# Screening films with (100) faces that contain silicon by work function

The target is a work function of 4.880 eV, within 0.040 eV, and the candidates are 13 films with (100) faces that contain silicon. Calculations with PBEsol in VASP 6.6.1 are run for one of them at a time. From earlier calculations we already know the mean nearest-neighbour distance of every candidate. They are collected here.

\begin{tabular}{lrrr}
\hline
candidate & crystal structure & film & mean nearest-neighbour distance (Å) \\
\hline
PdIrSi2(100) & Pmn2\_1 & 5.2 Å & 2.353 \\
NdRh2Si2(100) & I4/mmm & 6.1 Å & 2.498 \\
W2MoSi6(100) & C2/m & 7.8 Å & 2.535 \\
Ni4Si3Ge(100) & – & 10 Å, Ge at the surface & 2.288 \\
HfTiSi2(100) & Pmn2\_1 & 5.5 Å & 2.476 \\
Al6Ni5Si4(100) & – & 8 Å, Si at the surface & 2.431 \\
Co3Ni2Si10(100) & C2/m & 10.9 Å & 2.271 \\
ZrSiTe(100) & P4/nmm & 7.4 Å & 2.694 \\
CoNiSi2(100) & P2\_1 & 4.4 Å & 2.267 \\
NiSi(100) & Pnma & 7.7 Å & 2.262 \\
HfSiSe(100) & P4/nmm & 5.4 Å & 2.626 \\
NiPtSiGe(100) & Pmn2\_1 & 5.2 Å & 2.319 \\
W2Mo3Si10(100) & – & 8 Å, W at the surface & 2.551 \\
\hline
\end{tabular}

In earlier results for films with (100) faces that contain silicon, the mean nearest-neighbour distance and the work function mostly move in opposite directions: a larger mean nearest-neighbour distance tends to come with a smaller work function. This informs which candidate we take.

1. For ZrSiTe(100), the first candidate, the work function is 4.491 eV.
2. The result falls short of the target. Next comes NdRh2Si2(100), with a smaller mean nearest-neighbour distance of 2.498 Å, and it gives 4.106 eV.
3. NdRh2Si2(100) did not behave as the rule of thumb predicts, since its result moved away from the target. So the mean nearest-neighbour distance is not everything, and we continue. We are below the target, so we move to a smaller mean nearest-neighbour distance and take NiSi(100) (2.262 Å). The result is 4.901 eV.

This crystal satisfies the requirement, and we can stop after three runs.